# Matching a wanted minimum direct gap among crystals of space group Pmn2_1

Among 13 crystals of space group Pmn2_1, one is sought whose minimum direct gap is 0.42 eV, within 0.10 eV. Each candidate is calculated in turn, using PBE in CP2K 2026.2. These calculations start from structures relaxed with PBEsol.

For each candidate, the known mean atomic mass is listed below.

<table>
<tr><th>candidate</th><th>mean atomic mass (u)</th></tr>
<tr><td>GaAl3N4</td><td>25.84</td></tr>
<tr><td>TaNbO5</td><td>50.55</td></tr>
<tr><td>FeAsCl</td><td>55.41</td></tr>
<tr><td>SnSiO4</td><td>35.13</td></tr>
<tr><td>Sr2Ca2SiGe</td><td>59.35</td></tr>
<tr><td>MgHf2CdO6</td><td>58.97</td></tr>
<tr><td>InHO2</td><td>36.96</td></tr>
<tr><td>SiGeO4</td><td>27.45</td></tr>
<tr><td>TiWO5</td><td>44.53</td></tr>
<tr><td>TiZnCu2S4</td><td>46.07</td></tr>
<tr><td>OsSnS</td><td>113.67</td></tr>
<tr><td>ZrSiO4</td><td>30.55</td></tr>
<tr><td>Zn2TeSe</td><td>84.33</td></tr>
</table>

Among crystals of space group Pmn2_1, the mean atomic mass and the minimum direct gap mostly move in opposite directions. So a higher mean atomic mass points to a smaller minimum direct gap. This guides the next choice.

The first candidate is ZrSiO4. Its minimum direct gap comes out as 2.54 eV.

The result is too high. The next candidate is Sr2Ca2SiGe, with a higher mean atomic mass of 59.35 u. It gives 0.39 eV.

The value is close enough to 0.42 eV. This crystal is therefore the answer.